### Search over biaxial strain in the (111) plane for a target density in Ge (diamond)

For Ge (diamond), the biaxial strain in the (111) plane was sought at which the density equalled 5.34 g/cm³ to within 0.01 g/cm³. All runs used MS2 in GPAW. The calculations could be set up at -0.75, 0, +0.75 and +1.5 % and at no other settings.

A first calculation at 0 % returned 5.28 g/cm³. The last result was too low. The next setting, -0.75 %, was chosen on the side indicated by the fact that stretching a crystal usually lowers its density. It gave 5.34 g/cm³. The tolerance was met, and the search ended here.